Pressure as a control on the lattice parameter a of AlInAs2 (R3m)

For AlInAs2 (R3m), we search for the pressure that yields a lattice parameter a of 4.132 Å within 0.007 Å, running LDA calculations in VASP 6.6.1. We restrict the runs to 0, 2, 4 and 8 GPa, and no intermediate settings are computed.

Starting at 8 GPa, we find 3.996 Å. The current result is too low, and pressure usually shortens the lattice parameters. The next run therefore uses 2 GPa and yields 4.089 Å. A straight line through the last two runs reaches the target at about -0.8 GPa. The nearest available setting is 0 GPa, and it gives 4.128 Å. With this result inside the tolerance, the search concludes.